At which share of Ba replaced by Sr does the lattice parameter c of BaO2 (I4/mmm) reach 6.76 Å? A deviation of 0.01 Å is allowed. The runs use PBEsol in the unnamed code. The settings at which a calculation may be performed are restricted to 0, 25, 50, 75 and 100 %.

The first result is 6.68 Å. It comes from the run at 50 %. Too low so far. One point cannot show the trend. The next run is at 0 %, and it gives 6.75 Å. The target is met within the tolerance. That ends the search after two runs.